### Finding the biaxial strain in its plane at which GeSe (single layer) reaches a target maximum zone-centre phonon frequency without LO shift

We look for the biaxial strain in its plane that brings the maximum zone-centre phonon frequency without LO shift of GeSe (single layer) to 238 cm⁻¹ (tolerance 1 cm⁻¹), using LDA in VASP. Runs are possible only at -3, -1.5, 0, +1.5 and +3 %.

At +1.5 %, the first result is 242 cm⁻¹. The value lies above the target, and a single point gives no direction. We therefore try +3 % and get 246 cm⁻¹. The linear estimate from the last two runs is about 0.0 %. We run at 0 %, the closest available setting, and get 237 cm⁻¹. This lies within the tolerance, so the search ends after three runs.

The following table gives every run, in the order it was made.

```
strain (%)	max. phonon at Γ, no LO shift (cm⁻¹)
1.5	242
3	246
0	237
```